The question addressed here is what isotropic strain gives Ag (fcc) a volume per atom of 19.9 Å³, within 0.2 Å³. It is answered by a sequence of PBE calculations in the unnamed code. Calculations are available only at the following settings: -4.58, 0, +1.24 and +3.79 %.

The search begins at 0 %, where the result is 17.9 Å³. So far the result is too low. It is known that a stretched lattice has more volume per atom. The search therefore moves to +1.24 %, which yields 18.5 Å³. A straight line through the last two runs reaches the target at about +4.1 %. The nearest available setting is +3.79 %, which gives 19.9 Å³. This value meets the target of 19.9 Å³ within the tolerance, which concludes the search.